I looked for the pressure that brings the density of InAg5Sn2 (Pmm2) to 9.258 g/cm³, within 0.020 g/cm³, using PBE in GPAW. For reference, the setup only allows runs at 0, 1, 2 and 4 GPa.

The first setting tried is 4 GPa, which gives 9.479 g/cm³. As the value is too high and pressure raises the density, the search shifts to 2 GPa. That run gave 9.251 g/cm³. That's within the tolerance, so the search is done. For exactly 9.258 g/cm³, interpolation between runs gives a setting of about 2.06 GPa.